# Search over thickness of a film with (001) faces for a target mean nearest-neighbour distance of Cu (fcc)

Target: mean nearest-neighbour distance of Cu (fcc) equal to 2.537 Å, within 0.001 Å. The thickness of a film with (001) faces needed is found from CHGNet 0.3.0 calculations in the chgnet package. Runs are possible only at the following settings: 3.6, 7.1, 10.7 and 14.3 Å.

At 14.3 Å, 2.542 Å is obtained. The first run was made at an end of the available range and gave a value that was too high, so only settings on one side remain. 7.1 Å was run next and gave 2.530 Å. The target lies between the results at 7.1 Å and 14.3 Å, so 10.7 Å is taken next. It gives 2.538 Å. The value is within the tolerance, and the search was stopped here, after three runs.